# Which of the films that contain manganese has the wanted maximum atomic spin moment

This page tracks a search among 12 films that contain manganese. The goal is a maximum atomic spin moment of 2.84 μB, give or take 0.06 μB. Candidates are calculated one by one with WC in FLEUR MaX-R8.1. The geometries come from an earlier relaxation with PBEsol.

The table below shows the density of states near the Fermi level for each candidate. These values come from earlier calculations.

| candidate | crystal structure | film | DOS within 0.2 eV of the Fermi level (states/eV per atom) |
|---|---|---|---|
| MnO(001) | rock salt | 17.4 Å | 0.5 |
| MnAl(101) | P4/mmm | 12.8 Å | 0.7 |
| MnAlCdCu(110) | P4mm | 8.0 Å | 0.6 |
| Mn2Fe5Co3(110) | – | 10 Å, Mn at the surface | 0.9 |
| MnFe2Ni3(001) | P2/m | 6.1 Å | 1.2 |
| MnSe(10-10) | NiAs type | 13.1 Å | 0.6 |
| MnFeCo2(110) | – | 8 Å, Mn at the surface | 0.8 |
| Mn3Ge(111) | Cu3Au type | 8.3 Å | 1.3 |
| MnBi(10-10) | NiAs type | 14.6 Å | 0.5 |
| MnFe2(001) | Fmmm | 11.9 Å | 1.2 |
| MnNi2Sb(110) | Heusler | 6.3 Å | 0.7 |
| Mn2CoNi(110) | P4/mmm | 8.1 Å | 1.1 |

In earlier results for films that contain manganese, candidates whose density of states near the Fermi level is higher mostly have a maximum atomic spin moment that is smaller. We rely on this when choosing.

We start with Mn3Ge(111). The result is 2.04 μB. The value falls short. Mn2Fe5Co3(110) has a lower density of states near the Fermi level, namely 0.9 states/eV per atom. We calculate it and get 2.84 μB. This crystal matches the target within the tolerance. The search is done.